Question: which of 11 crystals of space group Pmc2_1 has a minimum direct gap of 1.367 eV, within 0.100 eV? The minimum direct gap is calculated with PBEsol in the unnamed plane-wave code, one candidate at a time. The formation energy of every candidate is known from earlier calculations and listed below.

| candidate | formation energy (eV/atom) |
|---|---|
| ZnBeTe2 | −0.360 |
| CdPbTe2 | −0.245 |
| CaAlNO | −2.057 |
| ZrSiO4 | −3.041 |
| SrSc2HfO6 | −3.428 |
| WSnO5 | −1.700 |
| GaAlP2 | −0.485 |
| ZnAlNO | −1.533 |
| SrSc2ZrO6 | −3.423 |
| MgZnO2 | −2.068 |
| SrTaNO2 | −2.496 |

Earlier results for crystals of space group Pmc2_1 show that a higher formation energy mostly goes with a smaller minimum direct gap, which guides the choice. The search starts with CaAlNO, which gives 2.327 eV. This is too high. The next candidate should have a higher formation energy. ZnAlNO, at −1.533 eV/atom, gives 2.320 eV. The result is too high. Next comes GaAlP2, whose formation energy is higher (−0.485 eV/atom). It gives 1.503 eV. The linear estimate from the last two results is a formation energy of about −0.311 eV/atom. The closest remaining candidate is ZnBeTe2, at −0.360 eV/atom: 1.862 eV. ZnBeTe2 breaks the rule of thumb and moves away from the target. Since formation energy is not all that counts, the search goes on. To come down, the next choice is CdPbTe2, whose formation energy of −0.245 eV/atom is higher. It gives 1.347 eV. That matches the target of 1.367 eV, so this is the crystal sought, found after five runs.